Among 14 crystals with the cubic perovskite structure that contain fluorine, I looked for one with a density of 3.0 g/cm³, within 0.1 g/cm³, calculating one at a time with PBE in VASP.

Here are the known values of the mean atomic mass for all the candidates.

```
candidate,mean atomic mass (u)
CsSrF3,56
RbCdF3,51
KMgF3,24
KCaF3,27
MnTlF3,63
NaMgF3,21
NaZnF3,29
TlSnF3,76
RbHgF3,69
KFeF3,30
CsHgF3,78
RbNbF3,47
KCdF3,42
KNiF3,31
```

Among crystals with the cubic perovskite structure that contain fluorine, a higher mean atomic mass has mostly gone with a higher density in earlier results. That steered which candidate I picked next.

Starting with RbNbF3, I got a density of 4.7 g/cm³. Too high, so I picked NaMgF3, whose mean atomic mass of 21 u is lower. Its result was 2.8 g/cm³. Drawing a straight line through the last two points suggests a mean atomic mass of roughly 24 u. The closest remaining candidate is KMgF3, at 24 u, which gave 3.0 g/cm³. That matches the target of 3.0 g/cm³, so the search among the crystals ended here after three runs.